Tuning the band gap of W4Se3S5 (Pm) by biaxial strain in the (001) plane

For W4Se3S5 (Pm), the biaxial strain in the (001) plane is adjusted until the calculated band gap lies within 0.020 eV of 1.098 eV. All runs use G0W0@PBE in VASP. Crystal structures were relaxed beforehand with r2SCAN+D3(BJ). Only the settings 0, +1, +2 and +3 % can be computed.

Starting at 0 %, the result is 1.328 eV. With +2 %, the next run gives 1.102 eV. This setting was chosen because the first run, made at the outermost available setting, gave a value above the target, which leaves settings on one side only. The deviation from 1.098 eV is within the tolerance. The search is complete after two runs.